The biaxial strain in the (0001) plane at which ZrReS4 (P-6m2) reaches the wanted mean nearest-neighbour distance

Our aim was to tune the biaxial strain in the (0001) plane until the mean nearest-neighbour distance of ZrReS4 (P-6m2) came within 0.001 Å of 2.468 Å. All runs were done in VASP with PBE+D3(BJ). The calculations could be done at -1, -0.5, 0, +0.5 and +1 % only.

The first run, at 0 %, gives 2.476 Å.

So far the value is too high. We know that stretching a crystal usually moves its atoms apart, so the next step was −1 %, which gave 2.468 Å.

That lies within the tolerance of the target, so no more runs are needed.